### The net spin moment per atom across films that contain manganese and a match to the target

I went looking among 12 films that contain manganese for one with a net spin moment per atom of 0.940 μB (tolerance 0.040 μB), running SIESTA with PBE on one candidate after another.

For each candidate, the density of states near the Fermi level is known from calculations done before:

```
candidate	crystal structure	film	DOS within 0.2 eV of the Fermi level (states/eV per atom)
MnNi2Sn(110)	Heusler	6.4 Å	0.62
NbMnP2(10-10)	P-3m1	11.5 Å	0.59
Mn3Ge(0001)	P6_3/mmc	8.3 Å	1.13
MnNi2Si(110)	Heusler	4.0 Å	0.61
MnSb3P(110)	–	8 Å, P at the surface	0.44
MnGaNi2(100)	I4/mmm	3.8 Å	0.60
Mn3Sn(0001)	P6_3/mmc	8.6 Å	1.10
MnNiP(010)	Pnma	6.9 Å	0.78
MnFe2Ni(110)	Pmmm	4.1 Å	1.15
LaMn2Si2(101)	I4/mmm	7.5 Å	0.81
Mn2SiGe(100)	P2_1	9.2 Å	0.71
MnCoSb(110)	half-Heusler	10.3 Å	0.79
```

Among films that contain manganese, a higher density of states near the Fermi level has mostly gone with a larger net spin moment per atom in earlier results. I let that steer which candidate to try.

For MnNiP(010), my first calculation, I got 1.069 μB.

The result exceeded the target, and a candidate with a lower density of states near the Fermi level was chosen, Mn2SiGe(100) at 0.71 states/eV per atom. This gave 0.939 μB.

So this is the crystal I was looking for, and I stopped after two runs.